We have 13 crystals that contain aluminium. We want one whose Young's modulus is 39 GPa, give or take 7 GPa. The Young's modulus comes from PET-MAD-S 1.6 calculations in UPET, one crystal after another. Here is the mean nearest-neighbour distance for each candidate, taken from earlier calculations.

| candidate | mean nearest-neighbour distance (Å) |
|---|---|
| Al4As3P (Pmm2) | 2.421 |
| Al2InSbAs4 (Pm) | 2.505 |
| AlIn5SbAs3N2 (P1) | 2.291 |
| Al5Sb2P3 (Cm) | 2.438 |
| AlGa3PN3 (Cm) | 1.993 |
| YScAlInN4 (Pm) | 2.234 |
| Al2In2BAs5 (R3m) | 2.382 |
| AlInBiP (R3m) | 2.596 |
| Al3Ga3Ag2 (P-4m2) | 2.837 |
| Zn2AlCuS4 (I-42m) | 2.288 |
| Al6GaSbAs6 (Cm) | 2.473 |
| AlNi (CsCl type) | 2.479 |
| Al3Ga3Cu2 (P-4m2) | 2.733 |

For crystals that contain aluminium, a larger mean nearest-neighbour distance mostly means a lower Young's modulus. We use this to choose the next candidate. The search begins with AlInBiP, which gives 59 GPa. Since the result is too high, we choose a crystal with a larger mean nearest-neighbour distance. This is Al3Ga3Cu2, at 2.733 Å. Its result is 56 GPa. The result is above the target. Next: a crystal with a larger mean nearest-neighbour distance, namely Al3Ga3Ag2 (2.837 Å). Result: 35 GPa. This is the crystal we wanted. It took three runs.